The task was to find, by calculation with PBEsol in VASP, the share of K replaced by Na at which K3TaNb2O9 (Amm2) has a density of 5.283 g/cm³ within 0.010 g/cm³. Keep in mind that we can run it at 0, 33.3, 66.7 and 100 %, and at no other setting.

The first setting tried was 100 %, and it gave 5.202 g/cm³. Next comes 66.7 %, with a result of 5.288 g/cm³. The reason for this choice is that the first run, at an end of the available settings, gave a value that was too low, which leaves only one side open. That meets the target within the tolerance, so there was no need to go further. In all, the search used two runs. Between the runs, an interpolation puts exactly 5.283 g/cm³ at about 68.6 %.